# Finding a target maximum zone-centre phonon frequency without LO shift among crystals of space group Imm2

Goal: among 9 crystals of space group Imm2, find one with a maximum zone-centre phonon frequency without LO shift of 163.5 cm⁻¹ within 20.0 cm⁻¹. Each candidate is calculated in turn with PET-MAD-S 1.6 using UPET. From earlier calculations, each candidate has a known bulk modulus:

```
candidate	bulk modulus (GPa)
AlIn2SbAs2	54.2
TaNb2CN2	282.7
Ga2BP3	99.7
WSnTe2S2	30.1
Al5As4P	69.9
In5As4P	57.1
Ga5As4P	65.1
GaIn2Bi3	35.1
GaInTlSb3	43.3
```

Among crystals of space group Imm2, earlier results show that a higher bulk modulus mostly goes with a higher maximum zone-centre phonon frequency without LO shift, and the choice follows this. First up: Ga2BP3, with a maximum zone-centre phonon frequency without LO shift of 672.7 cm⁻¹. Since the result exceeds the target, GaIn2Bi3 follows, with a lower bulk modulus of 35.1 GPa, and yields 173.7 cm⁻¹. This is the crystal that was looked for. It meets 163.5 cm⁻¹, and the search needed two runs.